Calculations with PBE+D3(BJ) in the unnamed plane-wave code are used to find out at which biaxial strain in the (0001) plane the mean nearest-neighbour distance of ZrVS4 (P-6m2) equals 2.476 Å, to within 0.001 Å. Runs are available only at the following settings: -1, -0.5, 0, +0.5 and +1 %.

At 0 %, the first calculation gives 2.466 Å.

So far the value is too low. It is known that stretching a crystal usually moves its atoms apart, and this points to +1 % as the next setting. The run there returns 2.476 Å.

With this result inside the tolerance, the workflow stops, having used two runs in total.